Tuning the volume per atom of NaS (P6_3/mmc) by biaxial strain in the (0001) plane

The question for NaS (P6_3/mmc) is which biaxial strain in the (0001) plane puts its volume per atom at 23.25 Å³, allowing 0.03 Å³ either way. We find out with PBE calculations in ABINIT. Calculations were possible only at -0.5, 0, +0.5 and +1 %.

The search begins at 0 %, with a result of 22.89 Å³.

The value so far is too low. Since stretching a crystal usually gives it more volume, the next setting should lie on the side that corrects this, so we try +1 %, which gives 23.26 Å³.

The result is within the tolerance, so the search is complete after two runs in total.

Interpolation between the runs puts the point of exactly 23.25 Å³ at about +0.973 %.